The aim here is to find which of 12 films that contain silicon has a work function of 3.817 eV within 0.070 eV, calculating the work function with PBEsol in GPAW for one candidate at a time.

The following table gathers the mean nearest-neighbour distance of the candidates, taken from earlier calculations.

| candidate | crystal structure | film | mean nearest-neighbour distance (Å) |
|---|---|---|---|
| Si4GeC(11-20) | P3m1 | 5.5 Å | 2.109 |
| TiCuSi(001) | – | 9 Å, Si at the surface | 2.535 |
| TiTa2Si6(001) | C222 | 6.6 Å | 2.568 |
| HfTiSi3Ge(100) | C2 | 4.3 Å | 2.497 |
| BaSi2(10-11) | CdI2 type | 11.6 Å | 2.691 |
| Si3Sn2C(010) | Imm2 | 11.8 Å | 2.228 |
| CeCu2Si2(100) | I4/mmm | 4.0 Å | 2.467 |
| FePdSi4(11-20) | R-3m | 5.6 Å | 2.298 |
| Ti2Si3Ge(010) | P2/c | 8.3 Å | 2.526 |
| Li2Si(11-20) | R-3m | 4.3 Å | 2.451 |
| Si2Sn(110) | I4/mmm | 9.4 Å | 2.642 |
| ZrBeSi(11-20) | P6_3/mmc | 7.4 Å | 2.357 |

The choice of candidates was guided by a trend seen earlier for films that contain silicon: where the mean nearest-neighbour distance is larger, the work function is mostly smaller.

Starting with BaSi2(10-11), the calculation yields 3.209 eV. As the result falls short of the target, Ti2Si3Ge(010), with a smaller mean nearest-neighbour distance of 2.526 Å, is calculated next and gives 4.536 eV. A linear estimate from the two latest results places the target near a mean nearest-neighbour distance of 2.615 Å, so Si2Sn(110), whose mean nearest-neighbour distance of 2.642 Å is the closest among those remaining, is next. It gives 4.339 eV. Taken together, the results so far and the rule guiding the search place the sought crystal at a mean nearest-neighbour distance between 2.642 Å and 2.691 Å. None of the untried candidates falls in that interval, so the search ends here without a match. The nearest result was that of Si2Sn(110), at 4.339 eV.